I want to know at what pressure the lattice parameter c of TaVSe5 (I4mm) comes to 11.4603 Å, within 0.0700 Å, and I determine this from PBE calculations run in VASP. The settings open to me are 0, 1.5, 3 and 4.5 GPa. Nothing in between can be run.

Starting point: 0 GPa, with a result of 11.9137 Å. Status: the value is too high. From physics, pressure usually shortens the lattice parameters. I therefore ran 3 GPa next, which returned 11.0539 Å.

A linear estimate from the last two points puts the target near 1.6 GPa. I ran the closest setting, 1.5 GPa, and got 11.4822 Å. The result is within tolerance of the target, so no further runs are needed. Total: three runs.